A search is made among 13 crystals of space group R3m for an effective hole mass of 1.027 mₑ, within 0.020 mₑ. One candidate at a time is calculated, with PBEsol in Quantum ESPRESSO 7.5. Earlier calculations give the following values of band gap for the candidates.

| candidate | band gap (eV) |
|---|---|
| VTl3SeS3 | 1.50 |
| Be4CdSe2S3 | 2.04 |
| InAsO3 | 2.56 |
| Mg4CdS5 | 2.24 |
| HfSi4C5 | 1.11 |
| Al2B3N5 | 2.57 |
| HgPb3Te4 | 0.36 |
| GePb4Te4Se | 0.43 |
| Zn3BeS4 | 2.53 |
| Y2GaInN4 | 1.02 |
| ZnPbSe2 | 0.50 |
| Ti4NiPt3Ge4 | 0.84 |
| VTl3Se3S | 1.41 |

Previous results for crystals of space group R3m indicate that a larger band gap mostly comes with a larger effective hole mass. Candidates were chosen with this in mind.

1. First candidate: Mg4CdS5. Result: 0.607 mₑ.
2. To bring the result up, Al2B3N5 is calculated next, with a larger band gap of 2.57 eV. It gives 1.024 mₑ.

With this, a crystal matching the target of 1.027 mₑ is identified. The search ends here.